Setting the minimum direct gap of Si3N4 (P31c) through the choice of biaxial strain in the (0001) plane

The task is to find the biaxial strain in the (0001) plane that puts the minimum direct gap of Si3N4 (P31c) at 4.402 eV, with a tolerance of 0.030 eV. We calculate with LDA, using GPAW 26.7.0. The available settings are 0, +0.8, +1.6 and +2.4 %. There are no runs at any other setting.

The first calculation, at 0 %, yields 4.625 eV. We started at one end of the settings and landed too high. So the search continues on the only side left, with +0.8 %, giving 4.467 eV.

Same direction, one step further: +2.4 %, with 4.146 eV. The target lies between the results at +0.8 % and +2.4 %, so next is +1.6 %, between the two. It gives 4.309 eV. So the target of 4.402 eV is bracketed by the neighbours +0.8 % and +1.6 %, yet both fall outside the tolerance. That ends the search with no setting found. +0.8 % is closest, giving 4.467 eV. On a straight line between the two, the target would sit at about +1.13 %.